The search covers 15 crystals that contain palladium, with the aim of finding a maximum zone-centre phonon frequency without LO shift of 299.41 cm⁻¹ (tolerance 3.00 cm⁻¹). Candidates were calculated one after another with EAM in LAMMPS. For each candidate, the volume per atom is available from earlier calculations and is given in the following table.

| candidate | volume per atom (Å³) |
|---|---|
| CoNiPd2 (Cm) | 13.141 |
| CuPd3 (Cmmm) | 14.146 |
| Fe2PdPt (Cmmm) | 12.980 |
| AuPd4 (R-3m) | 15.182 |
| Ni5Pd (C2/m) | 11.662 |
| Pd3Pt2 (C2/m) | 14.702 |
| Co2NiPdPt2 (C2/m) | 12.855 |
| Co3Ni3Pd (R3) | 11.669 |
| Fe2NiPd (P3m1) | 12.511 |
| Fe4Pd3 (R-3m) | 13.201 |
| NiPd2Pt (Pmm2) | 13.812 |
| Co5Pd2 (C2/m) | 12.357 |
| FeCo2Pd3 (Pmm2) | 13.206 |
| Fe2NiPd (Pmm2) | 12.518 |
| FeCoPd (Pmm2) | 12.689 |

Within crystals that contain palladium, earlier results link a larger volume per atom to a lower maximum zone-centre phonon frequency without LO shift in most cases. The candidates were chosen on this basis. For Fe2NiPd (P3m1), the first candidate, the calculated maximum zone-centre phonon frequency without LO shift is 264.76 cm⁻¹. The result is too low. The next candidate, Ni5Pd, has a smaller volume per atom (11.662 Å³) and gives 300.41 cm⁻¹. This crystal is the one sought, and the search ends after two runs.